The question here is what biaxial strain in the (0001) plane brings the density of Sb2Te2Se (R-3m) to 6.407 g/cm³, to within 0.008 g/cm³. Calculations with PBE+D3(BJ) in VASP 6.6.1 answer it. The runs are limited to the following settings: 0, +1, +2 and +3 %.

Starting point +3 %, result 6.300 g/cm³. The value so far is too low. Since stretching a crystal usually lowers its density, the next run goes to +2 %, which gives 6.353 g/cm³.

A straight line through the last two runs reaches the target at about +1.0 %. The nearest available setting is +1 %, which gives 6.409 g/cm³. This one is inside the tolerance, and the search ends with three runs.